## Finding a crystal with the wanted band gap among crystals of space group Fmm2

Among 8 crystals of space group Fmm2, we want one whose band gap comes to 3.7 eV, within 0.2 eV. Calculations run one candidate at a time with PBE in GPAW. For the structures, we relied on a prior relaxation with r2SCAN. We already have the mean atomic mass for all candidates, as listed below.

```
candidate	mean atomic mass (u)
ZnIn2Te2Se2	101.2
Al3Cu2Ir	66.7
ZrSi3O8	25.3
Al3Cu2Pt	67.2
Si3CO8	18.7
Al3Cu2Ru	51.5
Al3Cu2Rh	51.8
Si3GeO8	23.7
```

For crystals of space group Fmm2, earlier calculations suggest that the mean atomic mass and the band gap tend to move in opposite directions: a higher mean atomic mass mostly means a smaller band gap. That guides which candidate to try.

1. First up is ZrSi3O8, with a band gap of 4.9 eV.
2. Being too high, this points towards a higher mean atomic mass. The candidate Al3Cu2Rh, with a mean atomic mass of 51.8 u, gives 0.0 eV.
3. Below the target. Al3Cu2Ru has a lower mean atomic mass, 51.5 u, and gives 0.0 eV.

We are closing this search with no hit. Judging by the results so far and the rule we searched by, the mean atomic mass of the wanted crystal should lie between 25.3 u and 51.5 u. None of the untried candidates has a mean atomic mass in that interval. The closest was ZrSi3O8, with 4.9 eV.